Target for this series: a Fermi velocity of 12.36 ×10⁵ m/s for InCu (R-3m), within 0.03 ×10⁵ m/s, by adjusting the pressure. Calculations are done with r2SCAN in VASP. It should be recorded that runs were possible at 0, 5, 10, 15 and 20 GPa and at no other settings.

The series began at 0 GPa, with a result of 12.53 ×10⁵ m/s. Because the first run was made at the extreme setting and its result was too high, the search can proceed in one direction only. The run at 10 GPa followed and gave 12.37 ×10⁵ m/s. The result agrees with the target of 12.36 ×10⁵ m/s within the tolerance, so no further runs are needed. The search took two runs.